## A search by band gap among crystals that contain phosphorus

The task is to find, among 11 crystals that contain phosphorus, one with a band gap of 1.092 eV, within 0.070 eV. Candidates are calculated one by one with GFN1-xTB in tblite. Each candidate has a known volume per atom from earlier work. The values are these:

<table>
<tr><th>candidate</th><th>volume per atom (Å³)</th></tr>
<tr><td>B4SbP3 (I-42m)</td><td>13.0</td></tr>
<tr><td>B6PN5 (P31m)</td><td>6.8</td></tr>
<tr><td>B5P2N3 (R3m)</td><td>8.2</td></tr>
<tr><td>AlB3As2P2 (Cm)</td><td>14.6</td></tr>
<tr><td>GaB4P5 (Cm)</td><td>13.8</td></tr>
<tr><td>B7SbP8 (P-6m2)</td><td>16.5</td></tr>
<tr><td>B4AsP3 (P-43m)</td><td>12.3</td></tr>
<tr><td>AlB5P6 (P-6m2)</td><td>17.7</td></tr>
<tr><td>AlB7P8 (Pmm2)</td><td>17.1</td></tr>
<tr><td>GaB3P2N2 (Imm2)</td><td>14.0</td></tr>
<tr><td>B8SbAsP6 (Amm2)</td><td>12.6</td></tr>
</table>

Earlier data on crystals that contain phosphorus help here. Those with a larger volume per atom tend to have a smaller band gap. So the volume per atom points to the next candidate. For AlB5P6, the first candidate, the calculation gives 0.000 eV. The last result is too low. So a crystal with a smaller volume per atom is next: AlB3As2P2, with 14.6 Å³. It gives 0.621 eV. Linear estimate from the last two results: a volume per atom of about 12.2 Å³. The nearest remaining candidate is B4AsP3 (12.3 Å³). Result: 1.843 eV. A straight line through the last two results puts the target at a volume per atom of about 13.7 Å³. Of the candidates left, GaB4P5 comes nearest, at 13.8 Å³. It gives 1.171 eV. By a linear estimate the target lies at a volume per atom near 14.0 Å³. Among those left, GaB3P2N2 is closest (14.0 Å³). Its result: 0.763 eV. Summary of the search. Expected range of the volume per atom: 13.8 Å³ to 14.0 Å³. Untried candidates in that range: none. Closest result: GaB4P5, with 1.171 eV. The search ends without finding the wanted crystal.